This search targets a transverse strain of 0.304 % (within 0.060 %) for InFeCo2 (Heusler), varying the strain along [111] under uniaxial stress. All runs use PBEsol in VASP 6.6.1. Runs can be performed at -2, -1, +1 and +2 %, but not at any intermediate setting.

Starting at −2 %, we obtain 0.546 %. So far the value is too high. We know that a crystal that is stretched in one direction usually shrinks across it, so the search continues with −1 % and obtains 0.273 %. The result falls within the tolerance, and no further runs are needed.